Biaxial strain in the (10-10) plane needed for the target band gap of AlAs (wurtzite)

The task is to find the biaxial strain in the (10-10) plane giving AlAs (wurtzite) a band gap of 1.39 eV, to within 0.03 eV. Runs are done with WC in GPAW. All calculations use structures relaxed with PBEsol. Only the settings 0, +1.2, +2.4 and +3.6 % are available for runs.

At 0 %, the first run gives 1.70 eV.

Since the first run, at an extreme setting, came out too high, settings on only one side are left. Next: +1.2 %, giving 1.53 eV.

A straight line through the last two results meets the target at about +2.2 %, so we run at the nearest available setting, +2.4 %, and get 1.38 eV.

This is within tolerance of the target, so the search ends.